## Finding the pressure that gives Ba3P (P6_3/mcm) a set volume per atom

Question: at which pressure does the volume per atom of Ba3P (P6_3/mcm) reach 52.899 Å³, within 2.000 Å³? Answered with r2SCAN calculations in the unnamed plane-wave code. Runs are limited to 0, 2, 4 and 6 GPa.

The first run, at 0 GPa, gives 59.034 Å³.
The last result is too high, and pressure lowers the volume per atom. The next run therefore uses 2 GPa and gives 48.069 Å³.
The search ends without a match. 0 GPa and 2 GPa are neighbours among the available settings, and their results bracket 52.899 Å³ without either falling within the tolerance. Closest is 2 GPa, with 48.069 Å³. Linear interpolation puts the target at about 1.1 GPa.